## Controlling the band gap of Zn3TeS2 (P3m1) through the biaxial strain in the (0001) plane

The question is at which biaxial strain in the (0001) plane the band gap of Zn3TeS2 (P3m1) reaches 0.234 eV, within 0.009 eV. Calculations with LDA in GPAW provide the answer. Only the settings -2, -1, 0, +1 and +2 % can be examined, as the runs are restricted to these values.

The search begins at 0 %, where the value is 0.278 eV. The result lies above the target. To find out which way to go, a further run at -2 % was performed, which gives 0.176 eV.

From the last two runs, a linear estimate puts the target at roughly -0.9 %. The closest setting that can be used is -1 %, where the value is 0.232 eV. This lies within the tolerance, and the search ended there.